**The volume per atom of NaCl (rock salt) as a function of uniaxial strain along z**

The question here is which uniaxial strain along z gives NaCl (rock salt) a volume per atom of 22.86 Å³, within 0.04 Å³, and we settled it with PBE calculations in the unnamed code. The available runs are restricted to -3, -2.5, -2, -1.5, -1, -0.5, 0, +0.5, +1, +1.5, +2, +2.5 and +3 %, and intermediate settings were not computed.

We started at 0 %, which gives 23.09 Å³. It is known that stretching a crystal usually gives it more volume. As the value so far is too high, the search turned to -1.5 %, where the result was 22.75 Å³. A linear estimate from the last two runs points to about -1.01 %. We used -1 %, as near to this as possible, and found 22.86 Å³. This is within the tolerance, which ends the search after three runs.